Which biaxial strain in the (001) plane gives TiNbGe2 (Cmmm) a volume per atom of 16.602 Å³, within 0.020 Å³, is the question here, and calculations with PBE in SIESTA settle it. We restrict the runs to -1.5, -1, -0.5 and 0 %, and no intermediate settings are computed.

The first run, at -1.5 %, gives 16.559 Å³. The value so far is too low. Since stretching a crystal usually gives it more volume, the search moves to -0.5 %, which gives 16.728 Å³. The target sits between the values at -1.5 % and -0.5 %. The intermediate setting -1 % gives 16.646 Å³. No available setting meets the target. The target of 16.602 Å³ lies between the results for -1.5 % and -1 %, which are neighbours, and -1.5 % comes closest with 16.559 Å³. Linear interpolation between them places the target near -1.25 %.